For BiSbTe3 (single layer), we look for the biaxial strain in its plane at which the film height equals 7.59 Å to within 0.01 Å. Each run uses PBE+D3 in CP2K 2026.2. We can run the calculation at -0.75, 0, +0.75 and +1.5 %, but not at any other setting.

We start at 0 % and obtain 7.53 Å. The result falls short of the target. To find the direction, we run at +1.5 % and obtain 7.43 Å. From the last two runs, a linear estimate gives -0.90 %. At -0.75 %, the closest available setting, the result is 7.59 Å. This is within the tolerance, so the search stops here.